We look for the biaxial strain in the (001) plane at which TiSiO4 (Cmmm) has a volume per atom of 9.251 Å³, within 0.030 Å³. All runs use r2SCAN in VASP. Only the settings -2, -1, 0, +1 and +2 % are available for runs.

Starting at 0 % gives 9.113 Å³.

The value so far is too low. Since stretching a crystal usually gives it more volume, the next run used +1 %, which gave 9.244 Å³. The target, 9.251 Å³, is met within tolerance. Search complete.